## Search of crystals of space group Cm for a target Debye temperature

This memo records a search among 9 crystals of space group Cm for a Debye temperature of 329.83 K within 10.00 K, calculating one candidate at a time with PET-OMAD-S in UPET. Known mean atomic mass for all candidates:

```
candidate	mean atomic mass (u)
Al2GaSbAs2	65.88
MgCdTe2	97.98
Si2Sn	58.29
Hf2Ti3VN6	52.96
Sc5AlN6	27.98
AlGa4As2P3	54.86
Nb4As3P	78.42
Ga4InAs2P3	63.65
Si3Ge7C2	51.39
```

Earlier results for crystals of space group Cm show that a higher mean atomic mass mostly goes with a lower Debye temperature. This guides the choice among crystals of space group Cm. AlGa4As2P3 is calculated first. Its Debye temperature is 371.56 K. Since the value exceeds the target, Ga4InAs2P3 is chosen next for its higher mean atomic mass of 63.65 u. Result: 328.88 K. This is the crystal sought, and the search ends.